We seek the biaxial strain in the (10-10) plane for which the minimum direct gap of MgCdS2 (P3m1) equals 3.187 eV within 0.009 eV. The calculations are done with B3PW91 using VASP 6.6.1. The crystal structures were relaxed beforehand with HSE06. Runs were possible only at the settings -1, 0, +1 and +2 %.

A first calculation at 0 % returns 3.361 eV. The value exceeds the target. A second run at -1 % is needed to find the direction. It yields 3.363 eV.

That step led away from the target. So the next setting is +1 %, in the opposite direction. The result is 3.275 eV. The direction was right, but the step was too small. A run at +2 % goes further and yields 3.185 eV. The result is within the tolerance. No further runs are needed.